### Finding the strain along [110] under uniaxial stress that gives LaCu2Si2 (I4/mmm) the wanted volume per atom

The goal is a volume per atom of 16.790 Å³ for LaCu2Si2 (I4/mmm), within 0.020 Å³. We change the strain along [110] under uniaxial stress and calculate the volume per atom with PBEsol, using Quantum ESPRESSO. You can run the calculation at 0, +1.5, +3 and +4.5 %, but at no other setting.

The search starts at 0 %, with a result of 16.581 Å³. The value so far is too low. Since stretching a crystal usually gives it more volume, we move to +1.5 %. It gives 16.664 Å³. The last step went the right way, but not far enough. We go further, to +4.5 %. This gives 16.887 Å³. From the last two runs, a straight line points to about +3.2 %. We use +3 %, the nearest available setting. The result is 16.778 Å³. We are close enough to 16.790 Å³ now, so we stop. In total we made four runs.